We ask at which biaxial strain in the (001) plane the strain normal to the plane of RbBr (CsCl type) reaches −0.903 % within 0.100 %, and answer this with PBEsol+D3(BJ) calculations in VASP 6.6.1. We compute this quantity only at -2, -1, +1 and +2 %.

At +1 %, the calculation yields −0.461 %. So far the value is too high. The known trend that a crystal that is stretched in a plane usually gets thinner across it points toward +2 %, and the run there produces −0.866 %. The result meets the tolerance, and no further runs are needed.